I am looking for a crystal among 9 crystals that contain magnesium whose minimum direct gap is 1.111 eV, give or take 0.100 eV. Each candidate is calculated separately with HSE06 in VASP 6.6.1. I did not relax the structures in this step. They had been relaxed with PBEsol beforehand.

The table below gives the known mean atomic mass of each candidate.

| candidate | mean atomic mass (u) |
|---|---|
| MgZn2O3 (I-4m2) | 33.8 |
| MgSnPbSe3 (P3m1) | 97.9 |
| MgZnTe2 (P3m1) | 86.2 |
| MgGeO3 (R-3) | 29.0 |
| Mg4GaCuO6 (P2/m) | 27.2 |
| Mg3CdTe3Se (Pmm2) | 80.9 |
| MgZnNF (P-6m2) | 30.7 |
| Mg5Cd3S8 (Cmm2) | 44.7 |
| MgHgSe2 (P6_3mc) | 95.7 |

Earlier results for crystals that contain magnesium show that those with a higher mean atomic mass mostly have a smaller minimum direct gap. This relation guides the choice among the candidates.

I began with MgZn2O3. Its minimum direct gap comes out as 3.179 eV. Since the result is above the target, I picked a crystal with a higher mean atomic mass: MgZnTe2, at 86.2 u. It gives 2.240 eV. Above the target, so next comes MgSnPbSe3, whose mean atomic mass is higher at 97.9 u. It gives 0.625 eV. Linear estimate from the last two results: a mean atomic mass of about 94.4 u. Nearest remaining candidate: MgHgSe2, with 95.7 u. Result: 1.148 eV. The result meets the target value 1.111 eV, so this is the crystal I was looking for.